# Finding the biaxial strain in the (0001) plane at which YAlO3 (P3m1) has the desired minimum direct gap

For YAlO3 (P3m1), the biaxial strain in the (0001) plane is sought at which the minimum direct gap equals 2.95 eV to within 0.02 eV. The calculations use PBEsol in VASP. Calculations are possible at -1, 0, +1 and +2 % and at no other settings.

A first run is made at 0 %. It gives 3.05 eV. Since the result lies above the target and the direction is not yet known, a second run is made at +2 %, giving 2.86 eV.

The last two runs, joined by a straight line, point to about +1.1 %. At +1 %, the nearest setting available, the result is 2.95 eV. The result lies within the tolerance of the target value, so the search is complete after three runs.